Goal: find the strain along a shortest lattice vector under uniaxial stress at which ZrS2 (single layer) has a band gap of 1.12 eV, give or take 0.01 eV. Method: PBE in FLEUR. Calculations were possible at -1.5, -0.75, 0, +0.75 and +1.5 %, and at no other settings.

Run 1 at -1.5 % comes out at 1.05 eV. First run: an extreme setting, and the value is too low. There is nothing further out in that direction, so the search moves the other way. 0 % gives 1.19 eV.

The last two runs, joined by a straight line, hit the target at roughly -0.75 %. -0.75 % is the nearest setting I can use, and it gives 1.13 eV. That meets the target of 1.12 eV within the tolerance. The search is finished.